Search over biaxial strain in the (0001) plane for a target density in Al5GaAs3P3 (P3m1)

Calculations with r2SCAN in the unnamed code were used to determine at which biaxial strain in the (0001) plane the density of Al5GaAs3P3 (P3m1) comes to 3.384 g/cm³, within 0.010 g/cm³. Runs are available at -2, -1, 0, +1 and +2 % and at no other settings, which means the setting in question can only be one of these.

A first calculation at 0 % yields 3.338 g/cm³.
It is known that stretching a crystal usually lowers its density. With the current value too low, this pointed the search toward −2 %, and the run there gave 3.442 g/cm³.
A linear estimate from the last two results places the target near −0.9 %. The closest setting available is −1 %, where the value is 3.389 g/cm³.
This satisfies the tolerance, and the search is complete.

Each run mentioned above appears in the table that follows, listed in the sequence in which it was made.

```
strain (%)  density (g/cm³)
0                     3.338
−2                    3.442
−1                    3.389
```